A search over crystals that contain oxygen for a target density

The search runs over 14 crystals that contain oxygen. The target density is 6.29 g/cm³, within 0.30 g/cm³. One candidate at a time gets a PBEsol+D3(BJ) calculation in GPAW.

For each candidate, the mean atomic mass is already known. Here it is:

```
candidate                  mean atomic mass (u)
NiO (rock salt)                            37.3
CdO2 (CdI2 type)                           48.1
SrFeO3 (cubic perovskite)                  38.3
SiO2 (P6_422)                              20.0
TiO (Pm-3m)                                31.9
HfO2 (fluorite)                            70.2
HfPbO3 (cubic perovskite)                  86.7
SiO2 (R32)                                 20.0
BaTiO3 (Amm2)                              46.6
SrO (rock salt)                            51.8
BiO (R3m)                                 112.5
CuO (Cccm)                                 39.8
BaPbO3 (cubic perovskite)                  78.5
PbZrO3 (cubic perovskite)                  69.3
```

Earlier results give us a hint for crystals that contain oxygen. Those with a higher mean atomic mass mostly have a higher density as well. We let this guide the choice. The first candidate is CdO2. Its density comes out at 7.05 g/cm³. Too high. We move to CuO, whose mean atomic mass is lower at 39.8 u. That gives 6.25 g/cm³. That result falls inside the tolerance. The search ends here with this crystal, after two runs.